## Worked example: choosing among crystals of space group P-3m1 that contain nitrogen by density

The task is to pick from 15 crystals of space group P-3m1 that contain nitrogen the one whose density comes within 0.20 g/cm³ of 10.65 g/cm³. Calculations with PET-OMAD-S in UPET 0.3.1 are run for one candidate at a time. The table below gives the mean atomic mass of each candidate, which is known in advance.

| candidate | mean atomic mass (u) |
|---|---|
| ScGaInN3 | 45.3 |
| Zr2CN | 52.1 |
| HfNb2N3 | 67.7 |
| Zr3HfN4 | 63.5 |
| HfMoN2 | 75.6 |
| Zr2NbC2N | 52.2 |
| YGa2N3 | 45.1 |
| ZrHfN2 | 74.4 |
| Zr8Mo4CN3 | 73.0 |
| LaIn2N3 | 68.4 |
| WMoN2 | 77.0 |
| ZrNb2N3 | 53.2 |
| HfTiVN3 | 53.2 |
| WMo2N3 | 69.6 |
| TiNb2N3 | 45.9 |

The search is guided by a trend seen in earlier results for crystals of space group P-3m1 that contain nitrogen. In these, the ones with a higher mean atomic mass mostly have a higher density as well. First we calculate WMo2N3 and obtain a density of 11.74 g/cm³. The value lies above the target, so the next candidate should have a lower mean atomic mass. We take Zr3HfN4, with 63.5 u, and obtain 9.07 g/cm³. If the last two results are joined by a straight line, the target falls at a mean atomic mass of about 67.1 u. The remaining candidate closest to this is HfNb2N3, with 67.7 u, and we find 10.46 g/cm³. This crystal is therefore the one we were looking for.